Ta (diamond): pressure against volume per atom

Goal: the volume per atom where Ta (diamond)'s pressure comes to -2.0 GPa, within 0.8 GPa. Calculations are done with r2SCAN in the unnamed code. The choice of setting is limited to 24.475, 25.589, 27.813, 28.925 and 30.038 Å³.

First run: 25.589 Å³. Result: 6.5 GPa. The current value is too high. Physics tells us that a smaller volume means a higher pressure. This points to 27.813 Å³, which gives 0.0 GPa.

Draw a straight line through the last two results. It meets the target near 28.5 Å³. So the next run is at 28.925 Å³, which gives -2.5 GPa. This is within the tolerance of the target value. We stop here after three runs.

The table gives every run from above, in the order of calculation.

\begin{tabular}{lr}
\hline
volume per atom (Å³) & pressure (GPa) \\
\hline
25.589 & 6.5 \\
27.813 & 0.0 \\
28.925 & -2.5 \\
\hline
\end{tabular}